**Finding the biaxial strain in the (0001) plane at which GaIn3Te2S2 (P3m1) reaches a given volume per atom**

We wish to determine the biaxial strain in the (0001) plane for which GaIn3Te2S2 (P3m1) has a volume per atom of 29.1 Å³, allowing a tolerance of 0.1 Å³. Each trial is a calculation with PBE+D3(BJ), carried out in VASP. Runs may be carried out at -0.75, 0, +0.75 and +1.5 %, and at no other settings.

At 0 %, the initial run gives 29.4 Å³. Because stretching a crystal usually gives it more volume, a result that is too high tells us on which side of the current setting to look. The next run uses -0.75 % and yields 29.1 Å³. The result therefore meets the target within the tolerance. In total, two runs were needed.